### The formation energy of crystals of space group I-4m2 and the search for a match

There are 11 crystals of space group I-4m2 to choose from. We want one with a formation energy of -3.165 eV/atom, give or take 0.100 eV/atom. Each candidate is calculated in turn with WC in SIESTA 5.4.2.

The volume per atom of every candidate is already known from earlier calculations. Here they are.

```
candidate,volume per atom (Å³)
GeBiSbSe4,26.9
Sc2GeTe2Se2,25.7
HfTiSi2O8,10.2
GaGeBiS4,21.8
SrGaCuP2,18.8
Ge3SnPb2,31.3
MgCd2SeS2,25.3
HfTiSiGeO8,10.7
Hg3TeS2,28.6
PdPtSi,15.4
HfTiGe2O8,11.1
```

Among crystals of space group I-4m2, a larger volume per atom mostly goes with a higher formation energy, according to earlier results. The search uses this to pick the next candidate.

First up is PdPtSi, with a formation energy of -0.670 eV/atom. Too high. HfTiSi2O8 has a smaller volume per atom, namely 10.2 Å³, so it comes next. It gives -3.157 eV/atom. The result is within the tolerance of the target value. This crystal is the answer.